Among 9 crystals that contain tungsten, we look for one with a density of states near the Fermi level within 0.02 states/eV per atom of 0.66 states/eV per atom. Calculations with rSCAN in Quantum ESPRESSO 7.5 are run for one candidate at a time. Before these calculations, the structures had been relaxed with r2SCAN.

Each candidate's mean atomic mass is already available, as the table shows.

| candidate | structure | mean atomic mass (u) |
|---|---|---|
| TaPtIrW | Pmm2 | 188.0 |
| PtIrWMo | Pmm2 | 166.8 |
| KWN2F | P4/mmm | 54.0 |
| TaW3Mo2 | Cm | 154.1 |
| V3W | Fm-3m | 84.2 |
| TiWN | Cm | 81.9 |
| NbPtIrW | Pmm2 | 166.0 |
| WMo3N4 | P-3m1 | 66.0 |
| TiW | R3 | 115.9 |

In crystals that contain tungsten, as earlier results show, the density of states near the Fermi level is mostly higher where the mean atomic mass is higher. This points to which candidate to take.

First, PtIrWMo is calculated. The result is 0.48 states/eV per atom.

The result is below the target. We therefore turn to a crystal with a higher mean atomic mass, namely TaPtIrW (188.0 u), and obtain 0.65 states/eV per atom.

Its value matches the target of 0.66 states/eV per atom within the tolerance, and the search stops after two runs.